**Identification of a crystal with a specified Young's modulus among crystals of three elements**

From a set of 11 crystals of three elements, a crystal with a Young's modulus of 238.4 GPa, allowing a deviation of 6.0 GPa, is to be found. Each candidate is calculated individually in MACE 0.3.16 at the MACE-MPA-0 level. The following table lists the volume per atom of every candidate, as known from earlier calculations.

```
candidate,volume per atom (Å³)
MgAu4Sn (F-43m),20.7
VIn3O6 (R3),12.5
TaMoC2 (P-3m1),11.1
VFe3N (Pm-3m),10.5
CoNi2Pd (Cmmm),12.2
CoPtW6 (P4/mmm),15.1
NbSi3C4 (P-4m2),11.4
CeNi4Pb (Cmmm),16.2
TiSiC2 (R3m),11.8
Y4AlN5 (C2/m),13.6
ScTaFe (Fmmm),16.6
```

For crystals of three elements, it is known from earlier results that a larger volume per atom is mostly accompanied by a lower Young's modulus. This trend is used to select the next candidate.

The first candidate is VFe3N, for which a Young's modulus of 247.4 GPa is obtained. A larger volume per atom is sought in the next candidate because the last result lies above the target. This leads to TaMoC2, with 11.1 Å³, which gives 461.7 GPa. The calculation of TaMoC2 does not follow the rule of thumb, as the result moved away from the target. Other factors besides the volume per atom are thus involved, and the search continues. A larger volume per atom is sought in the next candidate because the last result lies above the target. This leads to ScTaFe, with 16.6 Å³, which gives 98.6 GPa. From the last two results, a linear estimate points to a volume per atom of roughly 14.5 Å³. Among those left, CoPtW6 is closest with 15.1 Å³. It returns 176.6 GPa. A linear estimate from the last two results places the target near a volume per atom of 13.9 Å³. The closest remaining candidate is Y4AlN5, at 13.6 Å³, which yields 238.2 GPa. The target is thereby met within the tolerance, and this crystal is taken as the one looked for.